Search for the pressure that brings the volume per atom of Ir (hcp) to 13.92 Å³, within 0.03 Å³. The values are calculated with r2SCAN in GPAW 26.7.0. Only the following settings are available: 0, 5, 10, 15 and 20 GPa.

First run: 0 GPa, giving 14.31 Å³. Because pressure lowers the volume per atom and the current value is too high, the next setting to try is 10 GPa. This yields 13.94 Å³. The target was 13.92 Å³. This result is within the tolerance, so the search ends.